Using VASP 6.6.1 and LDA, a series of runs was performed on Zr3Ga2 (P4/mbm) to locate the thickness of a film with (100) faces at which its density of states near the Fermi level equals 1.21 states/eV per atom within 0.02 states/eV per atom. Structural relaxation was carried out beforehand with PBEsol, and the resulting structures were used without further change. Results can be obtained at 3.6, 7.3, 10.9 and 14.5 Å, but not at intermediate or further settings.

The value obtained at 3.6 Å, the starting point, is 1.59 states/eV per atom. The value from the first run, taken at an end of the range, was too high. Since the search cannot go further in that direction, it proceeds to 10.9 Å, where the value is 1.29 states/eV per atom. Since the last change was in the correct direction but insufficient, 14.5 Å is tried next and yields 1.22 states/eV per atom. This agrees with the target of 1.21 states/eV per atom within the tolerance, and the search ends after three runs.